Which of 9 crystals of space group Cm has a Young's modulus of 46.27 GPa, within 10.00 GPa? The candidates are calculated one by one with MACE-MPA-0 in MACE. The table below gives, for each candidate, the volume per atom from earlier calculations.

```
candidate       volume per atom (Å³)
Zn3Al2GaIn3O12                  11.8
Nb4CN3                          11.1
NiPtRu2                         13.7
La3Al2Ga2Cl                     24.8
Al4CoNi3Si4                     14.0
Zn2CdTe2Se                      29.7
Hf5Se3S                         21.3
ZrHf5C3N3                       12.2
Al6Sb5As                        28.7
```

The choice is guided by earlier results for crystals of space group Cm, in which those with a larger volume per atom mostly have a lower Young's modulus. For Nb4CN3, the first candidate, the calculated Young's modulus is 364.11 GPa. This is too high, so a crystal with a larger volume per atom is taken next: Zn2CdTe2Se, whose volume per atom is 29.7 Å³. It gives 48.56 GPa. The result matches the target of 46.27 GPa, so this is the crystal that was looked for.